The target is a band gap of 1.924 eV, with a tolerance of 0.100 eV. There are 10 crystals that contain gallium to choose from. We calculate them one at a time, with r2SCAN in GPAW 26.7.0. The crystal structures were relaxed before these calculations. This was done with another method, PBEsol.

We already know the mean atomic mass of each candidate. They are shown in the table below.

```
candidate,structure,mean atomic mass (u)
AlGa5Sb6,Pm,92.2
Ga2InP3,I-4m2,57.9
GaAlN2,F-43m,31.2
Al2GaInSe6,Pm,71.2
AlGa2As2P,C2,57.9
Al2Ga3InN6,P3m1,38.5
Al2GaBN4,Pm,23.8
Al4GaInP6,Cm,39.9
AlGaInAs3,Cm,72.7
GaSb11,Cm,117.4
```

The mean atomic mass is a good guide here. For crystals that contain gallium, earlier results show that a higher mean atomic mass mostly means a smaller band gap. We choose candidates with this in mind.

We start with AlGa5Sb6. The calculation gives 0.652 eV. This falls short of the target. Next we look for a lower mean atomic mass. We take Ga2InP3, whose mean atomic mass is 57.9 u. It yields 1.697 eV. This result is too low. So we pick a crystal with a lower mean atomic mass. We choose Al4GaInP6, whose mean atomic mass is 39.9 u. It gives 1.899 eV. This is the crystal we were looking for. The search stops here.